Target: a density of 8.671 g/cm³ for Fe2Co3Ni3 (Pmmm), within 0.008 g/cm³. Setting to vary: biaxial strain in the (001) plane. Each value is calculated with SevenNet-0 in SevenNet. Runs are possible only at 0, +1.5, +3 and +4.5 %.

At 0 %, the first run gives 8.789 g/cm³. We try +3 % next, because the value is too high and stretching a crystal usually lowers its density. The run gives 8.669 g/cm³. The result lies within the tolerance, so the search is over.